We want the biaxial strain in the (0001) plane at which the in-plane stress of TaAs (WC type) comes to -3.8 GPa, give or take 0.8 GPa, and we are finding it with PET-MAD-S 1.6 in UPET. Runs are only possible at -3, -1.5, +1.5 and +3 %.

The first run, at +1.5 %, gives 3.5 GPa. So far the result is too high. Since more stretching needs more tensile stress, we moved to -3 % next, and that gave -8.1 GPa. A linear estimate from the last two runs points to about -1.3 %. The nearest available setting is -1.5 %, and it gives -3.7 GPa. This meets the target of -3.8 GPa within the tolerance, and the search is finished.